Which of the 11 films with (001) faces has an ionisation energy of 6.7 eV, to within 0.1 eV? The ionisation energy is calculated for one candidate at a time with r2SCAN in VASP 6.6.1. These calculations start from structures that had already been relaxed with LDA. Earlier calculations give the following values of band gap for the candidates.

| candidate | crystal structure | film | band gap (eV) |
|---|---|---|---|
| MgO(001) | rock salt | 10.4 Å | 4.338 |
| HfO2(001) | rutile | 6.4 Å | 4.902 |
| Ba2SnO4(001) | – | 13 Å, Ba at the surface | 3.163 |
| BaSrSnO4(001) | – | 13 Å, Sr at the surface | 3.511 |
| Sn2Pb3S5(001) | – | 15 Å, Sn at the surface | 0.727 |
| SiO2(001) | P4_32_12 | 5.2 Å | 3.995 |
| FeS2(001) | – | 8 Å, S at the surface | 0.894 |
| SrCa2S3(001) | – | 9 Å, Ca at the surface | 2.922 |
| AgTcO4(001) | I4_1/a | 11.1 Å | 1.246 |
| BaSnPbO4(001) | – | 13 Å, Pb at the surface | 2.833 |
| Fe3Te2S4(001) | – | 8 Å, Te at the surface | 0.380 |

In earlier results for films with (001) faces, crystals whose band gap is larger mostly have an ionisation energy that is higher as well. This trend steers the search.

1. For the first candidate, Sn2Pb3S5(001), the result is 4.6 eV.
2. The last result is short of the target, so the search moves to BaSrSnO4(001), which has a larger band gap (3.511 eV). It returns 4.8 eV.
3. As the value falls short of the target, a crystal with a larger band gap is chosen next. This is HfO2(001), at 4.902 eV, and the result is 6.7 eV.

That matches the target within the tolerance, and the search stops.